The mean nearest-neighbour distance of CaAgGe (P-62m) should come to 2.8610 Å, within 0.0020 Å. The question is which biaxial strain in the (0001) plane achieves this, and r2SCAN calculations in GPAW settle it. The calculations could be run only at 0, +0.5, +1 and +1.5 %.

The first run, at 0 %, gives 2.8494 Å.

So far the value is too low. Physics tells us that stretching a crystal usually moves its atoms apart. That points the search toward +1 %. The run there gives 2.8704 Å.

A linear estimate from the last two runs puts the target near +0.55 %. We run at +0.5 %, the nearest setting. The result is 2.8601 Å.

This result is close enough to the target of 2.8610 Å. The search is over after three runs.